Finding the biaxial strain in the (0001) plane at which GaAlP2 (P3m1) reaches a set in-plane stress

Sought is the biaxial strain in the (0001) plane that brings the in-plane stress of GaAlP2 (P3m1) to 1.96 GPa, to within 0.40 GPa, as calculated with PBEsol+D3 in SIESTA. Runs can be done only at -2, -1, +1 and +2 %.

To begin, +2 % is tried, giving 3.64 GPa.

Next step: +1 %, chosen because the value is too high and more stretching needs more tensile stress. This run gives 1.89 GPa. Here the result meets the target of 1.96 GPa within the tolerance, and the search is finished.